The density of TaNbC2 (P-6m2) should come to 11.82 g/cm³, within 0.03 g/cm³. The question is which pressure achieves this. Runs with MS0 in VASP are used to find out. The search is limited to 0, 5, 10 and 20 GPa. Runs cannot be made at any other setting.

A first calculation at 5 GPa gives 11.35 g/cm³.

So far the result is too low. Since pressure raises the density, the search moves to 20 GPa. That run gives 11.82 g/cm³.

This lies within the tolerance. The search took two runs.